Calculations with PET-OMat-S in UPET 0.3.1 are used to search 11 crystals of three elements for one whose elastic constant C44 comes to 19.65 GPa, allowing a deviation of 4.00 GPa, with one candidate calculated at a time. As a starting point, the table below collects the volume per atom of each candidate, as obtained in earlier calculations.

\begin{tabular}{lrr}
\hline
candidate & structure & volume per atom (Å³) \\
\hline
NbAl10Mo & R-3 & 15.84 \\
Co3Pt2Si10 & R-3m & 14.20 \\
Y3Mg4Sc & Im-3m & 26.41 \\
SrAg2S2 & P-3m1 & 22.65 \\
ZrCoSi2 & P4/mmm & 14.30 \\
Y2Se2S & P-6m2 & 30.09 \\
Al3CoNi & R3m & 13.61 \\
Al2TeS2 & I4\_1md & 26.29 \\
NbCrC2 & P-6m2 & 9.99 \\
B2SbAs & P-4m2 & 16.16 \\
SrPd2O6 & P-31m & 14.30 \\
\hline
\end{tabular}

Among crystals of three elements, a larger volume per atom has mostly gone together with a lower elastic constant C44 in earlier results, which provides a guide for the search.

For the first candidate, ZrCoSi2, the result is 65.92 GPa. The result is too high, so a candidate with a larger volume per atom is needed, and SrAg2S2, at 22.65 Å³, gives 18.28 GPa. This crystal is therefore the one that was sought, and the search ends here.